Which of these 8 crystals that contain oxygen has a minimum direct gap of 2.0 eV, within 0.1 eV? We calculate the minimum direct gap with PBEsol+D3(BJ) in GPAW 26.7.0, one candidate at a time. The structures used here had already been relaxed with another method, r2SCAN+D3(BJ).

We do know one thing in advance: the mean atomic mass of each candidate, listed below.

\begin{tabular}{lrr}
\hline
candidate & structure & mean atomic mass (u) \\
\hline
CdH2O2 & P-3m1 & 29.3 \\
Ga2Ge4O11 & P-1 & 35.6 \\
ZnH2O2 & P-3m1 & 19.9 \\
In2Ge4O11 & P-1 & 40.9 \\
SiO2 & CdI2 type & 20.0 \\
AsPO4 & Pnma & 28.3 \\
H2SeO3 & P1 & 21.5 \\
Al2Ge4O11 & P-1 & 30.6 \\
\hline
\end{tabular}

Earlier results for crystals that contain oxygen show that those with a higher mean atomic mass mostly have a smaller minimum direct gap. We use this to guide the choice.

The search starts at H2SeO3, and the minimum direct gap we obtain is 4.6 eV.

Since we are above the target, we move to a higher mean atomic mass. The candidate is Al2Ge4O11 (30.6 u), and it gives 2.3 eV.

Too high. We therefore choose Ga2Ge4O11, with a higher mean atomic mass of 35.6 u, and obtain 2.0 eV.

So this crystal fits the target within the tolerance, and we stop here.